The aim was to find, among 8 crystals that contain carbon, a crystal whose band gap equals 1.941 eV to within 0.100 eV. Each candidate was calculated in turn using vdW-DF-cx in VASP 6.6.1. The crystal structures used in these calculations had previously been relaxed with rVV10.

The following table gives the known mean atomic mass of each candidate.

\begin{tabular}{lr}
\hline
candidate & mean atomic mass (u) \\
\hline
H4CN2O (P2\_12\_12) & 7.51 \\
H4CSN2 (P2\_12\_12) & 9.51 \\
Ge2Te5SeC (P3m1) & 97.14 \\
TeH4CN2 (P2\_12\_12) & 21.46 \\
Pb2Te5SeC (P3m1) & 127.04 \\
H6Se4C13 (P-1) & 20.79 \\
H4SeCN2 (P2\_12\_12) & 15.38 \\
Te4H6C13 (P-1) & 29.24 \\
\hline
\end{tabular}

The selection relied on a trend seen in earlier results for crystals that contain carbon, in which a higher mean atomic mass usually accompanies a smaller band gap.

1. For the first candidate, Ge2Te5SeC, the calculation gave 0.000 eV.
2. To raise the value, a candidate with a lower mean atomic mass was selected. Te4H6C13, with 29.24 u, gave 1.219 eV.
3. Since the value was too low, H4CSN2 was calculated next, its mean atomic mass of 9.51 u being lower. The result was 3.056 eV.
4. Fitting a straight line to the last two results suggests a mean atomic mass of roughly 21.49 u. TeH4CN2, at 21.46 u, is the closest of the candidates left and gave 1.946 eV.

As the value lies within the tolerance, this is the crystal sought, found after four runs.